Out of 13 crystals that contain indium, which one comes to a volume per atom of 11.0 Å³, within 0.7 Å³? We check the candidates one after another with PBE in SIESTA 5.4.2.

What we already know is the mean atomic mass of each crystal:

```
candidate,mean atomic mass (u)
La4Sc3InO12 (P-1),49.87
In3CuAu2PdSn (Pmm2),128.38
InBN2 (R3m),38.41
YScIn2N4 (Pmmm),52.44
AlGaIn2As4 (Cm),78.25
InAgTeS (C2),95.59
In5Sb2P3 (Cm),91.05
In2CuSn (P-3m1),102.97
VInO4 (I4_1/amd),38.29
ScInTeS2 (Imm2),70.30
InCuO2 (P4mm),52.59
Y2In3N5 (Immm),59.23
InAg (WC type),111.34
```

Previous results give us a rule of thumb for crystals that contain indium. When their mean atomic mass is higher, their volume per atom is mostly larger too, and this guides the choice.

Our first calculation, for In2CuSn, gives 23.9 Å³. That is too high, so the next pick has a lower mean atomic mass: InCuO2, at 52.59 u. It gives 12.4 Å³. The last two results, joined by a straight line, reach the target at a mean atomic mass of about 46.46 u. Among the remaining crystals, La4Sc3InO12 is nearest with 49.87 u, giving 13.8 Å³. Contrary to the rule of thumb, La4Sc3InO12 takes us further from the target. The mean atomic mass is clearly not the whole story, but the search continues. As the value is too high, a candidate with a lower mean atomic mass is selected, namely InBN2, with 38.41 u. Its result is 10.9 Å³. This crystal fits the target of 11.0 Å³, and the search ends here.